# Determination of the biaxial strain in the (001) plane that gives SiGe5N8 (Pm) a specified density

This memo describes a search for the biaxial strain in the (001) plane at which SiGe5N8 (Pm) has a density of 4.839 g/cm³, with a tolerance of 0.004 g/cm³. The calculations use SevenNet-l3i5 in SevenNet. Only the following settings can be evaluated: 0, +0.5, +1 and +1.5 %.

The search begins at +1.5 %, which gives 4.759 g/cm³. At this stage the result is too low. It is known that stretching a crystal usually lowers its density. The search therefore moves to +0.5 %, where the value is 4.814 g/cm³.

From a straight line through the previous two points, the target should be reached at roughly +0.05 %. The next run, at 0 %, gives 4.841 g/cm³. The result agrees with the target of 4.839 g/cm³ within the tolerance, so no further runs are needed.